Search for a given maximum gap near the Fermi level among zinc-doped crystals

This entry seeks, among 13 zinc-doped crystals, one with a maximum gap near the Fermi level of 3.422 eV, within 0.100 eV. The maximum gap near the Fermi level is calculated for one candidate at a time with PBEsol in the unnamed plane-wave code.

Earlier calculations give the change in volume per atom of each candidate, as listed below.

\begin{tabular}{lrrr}
\hline
candidate & crystal structure & defect & change in volume (\%) \\
\hline
AlAg2BS4 & I-4 & Zn-doped, cell of 40 atoms & 2.53 \\
YSc2InN4 & I-4m2 & Zn-doped, −0.75\% biaxial strain in the (001) plane, cell of 40 atoms & -0.22 \\
YAlO3 & R32 & Zn-doped, cell of 40 atoms & 1.48 \\
CdSiP2 & I-42d & Zn-doped, cell of 32 atoms & 0.62 \\
GaBO3 & R-3c & Zn-doped, cell of 40 atoms & 2.83 \\
BaSi2 & Pnma & Zn-doped, cell of 48 atoms & -0.24 \\
CdHgS2 & Pna2\_1 & Zn-doped, cell of 32 atoms & -1.72 \\
Al4Bi2O9 & Pbam & Zn-doped, cell of 30 atoms & 1.91 \\
Al5As2P3 & I-4m2 & Zn-doped, cell of 50 atoms & -0.13 \\
Mg2AlAgTe4 & I-42m & Zn-doped, cell of 40 atoms & -0.26 \\
AlBN2 & Pmc2\_1 & Zn-doped, cell of 64 atoms & 2.02 \\
In5AgSe4S4 & P-42m & Zn-doped, cell of 28 atoms & -2.16 \\
AlGa2N3 & P6\_3mc & Zn-doped, cell of 48 atoms & 0.14 \\
\hline
\end{tabular}

The choice is guided by earlier results for zinc-doped crystals: those with a larger change in volume per atom mostly have a larger maximum gap near the Fermi level.

For Zn-doped Mg2AlAgTe4, the first candidate, the calculation gives 1.626 eV. The value is below the target. A candidate with a larger change in volume per atom, Zn-doped Al4Bi2O9 at 1.91 %, gives 2.582 eV. Since the result falls short of the target, Zn-doped GaBO3 follows, its change in volume per atom being larger at 2.83 %. The result is 3.355 eV. Here the crystal that was looked for is found, and no further candidates are needed.